Question: at what pressure does the density of Ba2ZrTiO6 (P4/mmm) reach 6.298 g/cm³, within 0.030 g/cm³? I answered this with r2SCAN+SOC calculations in the unnamed plane-wave code. Only 0, 4, 8, 12 and 16 GPa can be run, and nothing in between.

A first run at 0 GPa yields 6.141 g/cm³.

Current result: too low. Pressure raises the density, so the correction points one way, and 8 GPa is the next run. It gives 6.408 g/cm³.

From a linear estimate the target lies at about 4.7 GPa, so next is 4 GPa, the closest available. It gives 6.279 g/cm³.

That is close enough to 6.298 g/cm³ to be within the tolerance, so no further runs are needed.